## Search over thickness of a film with (111) faces for the wanted net spin moment per atom of Fe (bcc)

The question for Fe (bcc) is at which thickness of a film with (111) faces its net spin moment per atom reaches 2.37 μB, within 0.01 μB. We are answering it with PBEsol calculations in VASP 6.6.1. Runs are only possible at 4, 5.6, 7.2 and 8.9 Å.

The first run, at 4 Å, gives 2.61 μB. A value that is too high from the very end of the range narrows things down to one side. Our next run therefore used 7.2 Å, and it returned 2.35 μB. Between 4 Å and 7.2 Å the value crosses the target, so 5.6 Å was next. It gives 2.37 μB. That result falls inside the tolerance, which completes the search.